# Screening films with (100) faces for a target electron affinity

The electron affinity is to be calculated, candidate by candidate, for 9 films with (100) faces until one matches 3.7 eV within 0.1 eV. All runs use r2SCAN in the unnamed plane-wave code. Prior relaxation of the structures used PBE. The candidates and their band gap, as obtained in earlier calculations, are:

```
candidate       crystal structure              film  band gap (eV)
Si2GeC(100)                Pmn2_1            12.4 Å           0.34
TiVO4(100)                 Pmn2_1             4.4 Å           0.30
AlIn2As2N(100)               Imm2             5.8 Å           0.31
BiSbSe3(100)                 Pnma            17.4 Å           1.18
GaIn4As5(100)                Imm2             8.6 Å           1.14
SnPb4S5(100)               I4/mmm             8.5 Å           1.42
VO2(100)                     C2/m             5.7 Å           0.40
Ge4Sn(100)                   C2/m  12.1 Å, H-capped           0.61
ZnCd4Te5(100)                Imm2             9.2 Å           1.85
```

Among films with (100) faces, previous calculations indicate that those with a larger band gap tend to have a smaller electron affinity. The search uses this trend.

The search begins with Ge4Sn(100). Its calculated electron affinity is 4.0 eV. Since the value lies above the target, we choose BiSbSe3(100), a crystal with a larger band gap (1.18 eV). It returns 4.3 eV. The rule of thumb fails for BiSbSe3(100), whose result moved away from the target. The band gap alone does not decide the outcome. Since the value lies above the target, we choose ZnCd4Te5(100), a crystal with a larger band gap (1.85 eV). It returns 3.7 eV. No further candidates need to be examined, since this crystal meets the tolerance.